I want to find the biaxial strain in the (001) plane at which Te (Pm-3m) has a volume per atom of 30.2 Å³, to within 0.1 Å³. The runs use PBEsol in GPAW. The setup allows runs at -3.6, -2.4, -1.2 and 0 %, with no settings in between or beyond these.

The run at 0 % comes out at 31.1 Å³. So far the result is too high. It is known that stretching a crystal usually gives it more volume. That points to -1.2 % as the next setting, and it gives 30.6 Å³.

From the last two runs, a linear estimate gives -2.2 %. The closest setting available is -2.4 %, and it gives 30.2 Å³. With this result inside the tolerance, the search is complete after three runs.